Calculations with r2SCAN in VASP are used to find the pressure that brings the Fermi velocity of PbS (CsCl type) to 4.4 ×10⁵ m/s, within 0.1 ×10⁵ m/s. Calculations can be done at 0, 1.5, 3 and 6 GPa and at no other setting.

The search begins at 0 GPa, with a result of 3.9 ×10⁵ m/s. A value that is too low at the outermost setting leaves a single direction open. The search therefore continues with 1.5 GPa and obtains 4.2 ×10⁵ m/s. A straight line through the two latest results crosses the target near 2.5 GPa. The closest available setting is 3 GPa, and it yields 4.4 ×10⁵ m/s. This agrees with 4.4 ×10⁵ m/s to within the tolerance, and the search is complete.